**Target volume per atom for Ta3W2C5 (R-3m): scan of biaxial strain in the (0001) plane**

The volume per atom of Ta3W2C5 (R-3m) is to reach 10.804 Å³ within 0.020 Å³. The biaxial strain in the (0001) plane needed is found by calculations with PET-MAD-S 1.6 in UPET. The available settings are limited to -1.5, 0, +1.5 and +3 %.

Run 1 at -1.5 %: 10.637 Å³. It is known that stretching a crystal usually gives it more volume. With the value too low, this favours 0 %, which gives 10.796 Å³. The search is complete after two runs, as this result lies within tolerance.